The search covers 13 crystals that contain oxygen, with the goal of a mean nearest-neighbour distance of 1.19 Å within 0.03 Å. One candidate at a time is calculated with PBE+D3(BJ), run in Quantum ESPRESSO 7.5. Each candidate's mean atomic mass, which is already available, is given in the table below.

```
candidate   structure  mean atomic mass (u)
MgZnH4O4         C2/m                  15.8
CdSnO2           P4mm                  65.8
CdAu2GeO4       P-3m1                  80.4
SrO         NiAs type                  51.8
SrO2           I4/mmm                  39.9
AgIO4           I-42m                  49.8
CdO          P4_2/mnm                  64.2
La2O3          P6/mmm                  65.2
GePbCO           P3m1                  77.0
HgPbO2           Pmma                 109.9
GeO2           P6_222                  34.9
BiClO            Pnma                  86.8
Sr2CuBr2O2     I4/mmm                  61.5
```

The search is guided by a trend seen in earlier results for crystals that contain oxygen, where a higher mean atomic mass mostly comes with a larger mean nearest-neighbour distance. The search starts with CdSnO2. Its calculated mean nearest-neighbour distance is 2.21 Å. The value is above the target. The next candidate therefore has a lower mean atomic mass: MgZnH4O4, at 15.8 u, gives 1.21 Å. This is the crystal the search was looking for, so no further candidates need to be checked.